Screening crystals of space group P4/mmm that contain palladium for a chosen Young's modulus

The problem is to find which of 10 crystals of space group P4/mmm that contain palladium has a Young's modulus of 132 GPa, within 7 GPa. The Young's modulus is calculated with PET-OMat-S in UPET, for one candidate at a time. For each candidate, the formation energy has already been calculated. The table gives these values.

| candidate | formation energy (eV/atom) |
|---|---|
| AuPd2Sn | -0.374 |
| InFePd6 | -0.274 |
| Ni9PdPt2 | -0.041 |
| NiPd2Sn | -0.367 |
| Mn2NiPd | -0.115 |
| PdPtW6 | 0.099 |
| Mn4Co3Pd | -0.075 |
| InPd2Sn | -0.439 |
| Y2InPdSn4 | -0.563 |
| Al4CuPd | -0.268 |

For crystals of space group P4/mmm that contain palladium, earlier results indicate that the Young's modulus is mostly higher where the formation energy is higher. The choice of candidate is guided accordingly.

The search starts at Mn4Co3Pd, whose calculated Young's modulus is 200 GPa. This is too high, so a crystal with a lower formation energy is taken next: Al4CuPd, with a formation energy of -0.268 eV/atom. It gives 117 GPa. Too low a value calls for a higher formation energy. The next candidate is Mn2NiPd, at -0.115 eV/atom, and it yields 128 GPa. This crystal is therefore the one sought, and the search ends here.